Which biaxial strain in the (10-10) plane puts the volume per atom of AuPd (R-3m) at 16.554 Å³, allowing 0.020 Å³ either way? Runs with PET-MAD-S 1.6 in UPET provide the answer. The calculations could be run only at 0, +1.2, +2.4 and +3.6 %.

We start at 0 %. The result is 16.300 Å³.

A known effect guides the next step: stretching a crystal usually gives it more volume. The value so far is too low. So the search moves to +2.4 %. That run gives 16.567 Å³. That counts as a match for 16.554 Å³. The search stops after two runs.